A wanted formation energy among crystals that contain tin

Which of 11 crystals that contain tin has a formation energy of −2.995 eV/atom, within 0.100 eV/atom? This is found by calculations with r2SCAN in VASP, one candidate at a time.

Earlier work provides mean nearest-neighbour distance for each candidate, as listed in the following table.

| candidate | structure | mean nearest-neighbour distance (Å) |
|---|---|---|
| Si3Ge2Sn3 | P1 | 2.4943 |
| HfTiSnN3 | I4mm | 2.2037 |
| Cs2PtSn2S4 | Fmmm | 2.7002 |
| CdSn2Pb2Te5 | P4mm | 3.1108 |
| Hf2SiSnO8 | I-4m2 | 1.8335 |
| Si5Ge6Sn | P3m1 | 2.4272 |
| SiSn | rock salt | 2.8085 |
| SnPbTeS | Pmmn | 2.9778 |
| SrTi2SnO6 | P4/mmm | 2.1186 |
| Ni8Si6GeSn | Amm2 | 2.3262 |
| MgNi2Sn | Heusler | 2.6455 |

Earlier results are available for crystals that contain tin. They show that those with a larger mean nearest-neighbour distance mostly have a higher formation energy, and the candidates are chosen accordingly. The first candidate is MgNi2Sn. Its formation energy comes out as −0.252 eV/atom. Too high a value is found. Next comes Hf2SiSnO8, whose mean nearest-neighbour distance is smaller, at 1.8335 Å. The result is −3.041 eV/atom. This crystal meets the requirement. The search is finished after two runs.